Tuning the density of MgZn4CdO6 (P2/m) by varying the biaxial strain in the (001) plane

The task is to find the biaxial strain in the (001) plane at which MgZn4CdO6 (P2/m) has a density of 6.36 g/cm³, within 0.01 g/cm³. The calculations are carried out with PBE in SIESTA 5.4.2. The set of available settings is limited to -1.6, -0.8, 0, +0.8 and +1.6 %.

A first run at 0 % yields 6.42 g/cm³.

The value so far is too high. Since stretching a crystal usually lowers its density, the next setting should be +1.6 %, which gives 6.29 g/cm³.

From a straight line through the two most recent points, the target lies near +0.74 %. At +0.8 %, the nearest available setting, the result is 6.36 g/cm³.

As this falls within the tolerance, we stop the search, having made three runs in total.